Target: a mean nearest-neighbour distance of 3.264 Å ± 0.003 Å for BaPb2 (Pnma). The setting varied is share of Ba replaced by Ca, and each run is a HISS calculation in the unnamed plane-wave code. The available settings are limited to 0, 12.5, 50, 87.5 and 100 %.

Run 1 is at 50 % and gives 3.207 Å. This is too low, and a single run does not show which direction to take, so a second run is made at 87.5 %. It gives 3.200 Å.

Reversing direction, the next calculation is at 12.5 %. It gives 3.253 Å. The change was in the right sense but insufficient, so 0 % is tried, with a result of 3.263 Å. The result falls within the tolerance, which completes the search.